# Targeting a prescribed density of Pt2Si (P6_3/mmc) via the pressure

For Pt2Si (P6_3/mmc), the pressure required for a density of 15.49 g/cm³ within 0.05 g/cm³ is located by successive PET-OMat-S runs in UPET. Calculations are available only at the following settings: 0, 3, 6 and 12 GPa.

The search starts at 0 GPa, giving 15.26 g/cm³. The current value is too low. Since pressure raises the density, the next run uses 6 GPa and gives 15.74 g/cm³. A straight line through the last two runs reaches the target at about 2.9 GPa. The nearest available setting, 3 GPa, gives 15.50 g/cm³. As this is within tolerance of the target value, no further runs are needed.

The table below lists every run in the sequence in which it was carried out.

```
pressure (GPa)  density (g/cm³)
0                         15.26
6                         15.74
3                         15.50
```